Among 14 crystals that contain boron, I search for a formation energy of −0.850 eV/atom within 0.070 eV/atom, using rVV10 in the unnamed plane-wave code for one candidate after another. Earlier calculations provide the mean nearest-neighbour distance for each candidate, as follows.

```json
[
  {"candidate": "AlBTeC", "structure": "P3m1", "mean nearest-neighbour distance (Å)": 2.1980},
  {"candidate": "GaBPN", "structure": "P-6m2", "mean nearest-neighbour distance (Å)": 1.8617},
  {"candidate": "ScB3P4", "structure": "Amm2", "mean nearest-neighbour distance (Å)": 1.9748},
  {"candidate": "AlB5As2N4", "structure": "P3m1", "mean nearest-neighbour distance (Å)": 1.7770},
  {"candidate": "ScAl2B3N6", "structure": "P-6m2", "mean nearest-neighbour distance (Å)": 1.7213},
  {"candidate": "Al2B2PN3", "structure": "P-6m2", "mean nearest-neighbour distance (Å)": 1.8623},
  {"candidate": "InBN2", "structure": "P-6m2", "mean nearest-neighbour distance (Å)": 1.8875},
  {"candidate": "ScB3N4", "structure": "Imm2", "mean nearest-neighbour distance (Å)": 1.5211},
  {"candidate": "AlB2N3", "structure": "R32", "mean nearest-neighbour distance (Å)": 1.5361},
  {"candidate": "ScB2N3", "structure": "C2/m", "mean nearest-neighbour distance (Å)": 1.5731},
  {"candidate": "B3P2N", "structure": "Cmcm", "mean nearest-neighbour distance (Å)": 1.5993},
  {"candidate": "RuBN2", "structure": "P-6m2", "mean nearest-neighbour distance (Å)": 1.7537},
  {"candidate": "AlGaBN3", "structure": "P-3m1", "mean nearest-neighbour distance (Å)": 1.7429},
  {"candidate": "B2PN", "structure": "C2/m", "mean nearest-neighbour distance (Å)": 1.5663}
]
```

Earlier results for crystals that contain boron show that those with a larger mean nearest-neighbour distance mostly have a higher formation energy. I used this to choose among the candidates. The first candidate is InBN2, with a formation energy of 1.183 eV/atom. Too high, so next comes AlB2N3 with a smaller mean nearest-neighbour distance of 1.5361 Å, giving −0.865 eV/atom. This crystal meets the target of −0.850 eV/atom, which ends the search.